For Zr2Al3In3 (P-4m2), the aim is to find the strain along [001] under uniaxial stress at which the volume per atom comes to 19.34 Å³, within 0.01 Å³, using PET-OMAD-S calculations in UPET 0.3.1. Within this work, runs are possible at -1.5, 0, +1.5 and +3 % and at no other settings.

First, 0 % is tried, giving 19.30 Å³. It is known that stretching a crystal usually gives it more volume. With the present value too low, the next run therefore uses +1.5 %, which yields 19.34 Å³. Here the tolerance is met, and the search stops after two runs in total.